Calculations with r2SCAN, performed in the unnamed plane-wave code, are used to determine the biaxial strain in the (0001) plane at which CrFeO3 (R-3) attains an in-plane stress of 3.601 GPa, within 0.800 GPa. The setting can take only the values -2, -1, +1 and +2 %, and no others are available for calculation.

Starting at −1 %, the calculation gives −4.108 GPa.

At this stage the result was too low. It is known that more stretching needs more tensile stress. Accordingly, the search moved to +1 %, where the calculated value was 4.009 GPa. As this is within the tolerance of the target value, no further runs were made. The search required two runs.